The aim is to find which of 9 crystals that contain gallium has a band gap of 1.9 eV, within 0.1 eV. The band gap is calculated with HSE06 in VASP 6.6.1, one candidate at a time. The atomic positions and cell shapes were optimized in advance with another method, r2SCAN. Each candidate's mean atomic mass is known beforehand and appears in the following table.

| candidate | structure | mean atomic mass (u) |
|---|---|---|
| Al3GaOs2 | C2 | 88.5 |
| Al5GaSb6 | P-4m2 | 77.9 |
| ScV2GaO8 | P-1 | 28.7 |
| GaN | rock salt | 41.9 |
| GaInAsP | R3m | 72.6 |
| GaAl3As4 | P-43m | 56.3 |
| Ga2In3As5 | C2 | 85.9 |
| GaAl3N4 | R3m | 25.8 |
| ZrGaAu | half-Heusler | 119.3 |

The choice is guided by earlier results for crystals that contain gallium, in which a higher mean atomic mass was mostly accompanied by a smaller band gap. The calculation for Al5GaSb6, the first candidate, gives 1.6 eV. Because the last result is too low, the search moves to a crystal with a lower mean atomic mass, namely GaInAsP (72.6 u). The result is 1.1 eV. The value for GaInAsP runs against the expected trend and lies further from the target. Other factors besides the mean atomic mass play a part, and the search continues. Since the result is below the target, a crystal with a lower mean atomic mass is chosen next. This is GaAl3As4, whose mean atomic mass is 56.3 u, and its result is 1.9 eV. That result is within the tolerance, so this is the crystal that was sought.